At which biaxial strain in its plane does the film height of Nb2PdTe6 (single layer) reach 4.26 Å, within 0.01 Å? We answer this with PET-OMAD-S calculations in UPET. The calculations cover only the settings -1.5, -0.75, 0, +0.75 and +1.5 %.

At -0.75 %, the starting point, the calculation yields 4.33 Å.

The result lies above the target. Since a single run does not show the direction, we try +0.75 % next and obtain 4.26 Å. This meets the target 4.26 Å within the tolerance and ends the search after two runs.